## Target electronic permittivity: a search across crystals that contain indium

I looked for a crystal among 12 crystals that contain indium with an electronic permittivity of 5.0, within 0.2, calculating the electronic permittivity for one candidate at a time with PBEsol in the unnamed code.

The band gap of each candidate is known from earlier calculations and is listed below.

| candidate | structure | band gap (eV) |
|---|---|---|
| CsInS2 | I4/mcm | 2.12 |
| Ga3InC6N12 | R3 | 1.91 |
| LaInO3 | R-3c | 2.96 |
| Al2Ga2InN5 | Imm2 | 1.48 |
| ScInO3 | P6_3/mmc | 2.35 |
| YV2InO8 | I-4 | 2.03 |
| Al3GaIn2P6 | Cm | 1.34 |
| Al3GaIn2N6 | P1 | 1.96 |
| AlInO3 | P6_3/mmc | 2.29 |
| In2C3N6 | R-3c | 2.15 |
| Al2GaInS6 | R3 | 1.63 |
| Sc2GaIn2N5 | R-3m | 1.62 |

Earlier results for crystals that contain indium show that those with a larger band gap mostly have a lower electronic permittivity. I used this to guide the choice of the next candidate.

The first candidate is Al3GaIn2P6, whose electronic permittivity comes out as 9.5.

The value is above the target. Moving to a larger band gap, I calculated ScInO3, whose band gap is 2.35 eV, and found 4.7.

The last two results, joined by a straight line, point to a band gap of about 2.29 eV. Among those left, AlInO3 is closest, at 2.29 eV. It yields 4.0.

The result for AlInO3 moved away from the target, contrary to the rule of thumb, so the band gap is clearly not the only factor. I continued the search from here. To raise the result, I turned to YV2InO8, which has a smaller band gap of 2.03 eV. Its result is 5.5.

Drawing a straight line through the two most recent results gives a band gap of roughly 2.12 eV. I therefore calculated CsInS2 (2.12 eV), the nearest candidate left, and obtained 4.9.

The search therefore ends here, with this crystal as the one sought.